For AlGa4P4N (R3m), find the biaxial strain in the (0001) plane at which the mean nearest-neighbour distance comes to 2.183 Å within 0.002 Å. Each run is a calculation with r2SCAN in the unnamed code. Runs can be done only at -4.5, -3, -1.5 and 0 %.

At −1.5 %, the first run gives 2.213 Å. So far the result is too high, and stretching a crystal usually moves its atoms apart. This points to −4.5 % as the next setting. It gives 2.183 Å. That result is close enough to the target of 2.183 Å, and the search stops after two runs.